Finding the strain along [110] under uniaxial stress at which ZrAg (P4/nmm) reaches a set Fermi velocity

Goal: the strain along [110] under uniaxial stress at which the Fermi velocity of ZrAg (P4/nmm) reaches 4.705 ×10⁵ m/s, within 0.009 ×10⁵ m/s. Calculations use PBEsol in the unnamed code. Calculations can be done for 0, +1.2, +2.4 and +3.6 % and for no other settings.

The search starts at +2.4 %, which gives 4.651 ×10⁵ m/s. The value lies below the target. A second run at 0 % should show the direction. It gives 4.781 ×10⁵ m/s. By a straight line through the last two results, the target lies near +1.4 %. +1.2 % is the closest setting available. It yields 4.708 ×10⁵ m/s. The target was 4.705 ×10⁵ m/s. This result is within the tolerance. No further runs are needed.